Among 10 crystals of four elements, one is wanted with a maximum zone-centre phonon frequency without LO shift of 182 cm⁻¹, give or take 30 cm⁻¹. The maximum zone-centre phonon frequency without LO shift comes from r2SCAN calculations in the unnamed plane-wave code, run for one candidate at a time.

From earlier calculations, the candidates have the following values of mean nearest-neighbour distance.

<table>
<tr><th>candidate</th><th>structure</th><th>mean nearest-neighbour distance (Å)</th></tr>
<tr><td>TiSi2SnO8</td><td>Cmmm</td><td>1.8256</td></tr>
<tr><td>SrCdSnH2</td><td>P3m1</td><td>2.0386</td></tr>
<tr><td>Cs2LiLaF6</td><td>Fm-3m</td><td>2.3795</td></tr>
<tr><td>BaCaSO</td><td>Cmcm</td><td>2.5161</td></tr>
<tr><td>Zn2GaCuTe4</td><td>I-42m</td><td>2.6034</td></tr>
<tr><td>AgPdSnSb</td><td>P3m1</td><td>2.7504</td></tr>
<tr><td>Na2TaNbO6</td><td>R-3</td><td>2.0614</td></tr>
<tr><td>Zr2HfC2N</td><td>P3m1</td><td>2.2983</td></tr>
<tr><td>Li2Al2SeS3</td><td>C2</td><td>2.3214</td></tr>
<tr><td>Sr2ZrHfO6</td><td>Fm-3m</td><td>2.2333</td></tr>
</table>

For crystals of four elements, earlier results point to a simple pattern: the mean nearest-neighbour distance and the maximum zone-centre phonon frequency without LO shift tend to move in opposite directions. A larger mean nearest-neighbour distance mostly means a lower maximum zone-centre phonon frequency without LO shift, and the choice follows from that.

The search starts with Na2TaNbO6, which gives 937 cm⁻¹. Since the result is above the target, a crystal with a larger mean nearest-neighbour distance comes next. BaCaSO, at 2.5161 Å, gives 589 cm⁻¹. That is above the target. Next comes AgPdSnSb, with a larger mean nearest-neighbour distance of 2.7504 Å, and it gives 180 cm⁻¹. That is close enough to 182 cm⁻¹, which makes this the crystal the search was after.